Pressure as a means to set the lattice parameter c of RuO2 (rutile)

This search seeks the pressure at which the lattice parameter c of RuO2 (rutile) equals 3.0874 Å within 0.0005 Å, computed with PBEsol in Quantum ESPRESSO 7.5. The accessible settings are restricted to 0, 1.5, 3 and 6 GPa.

We begin at 6 GPa and obtain 3.0824 Å.

The value is too low. Since pressure usually shortens the lattice parameters, the next setting is 3 GPa, which gives 3.0875 Å. The result lies within tolerance, so the search stops after two runs.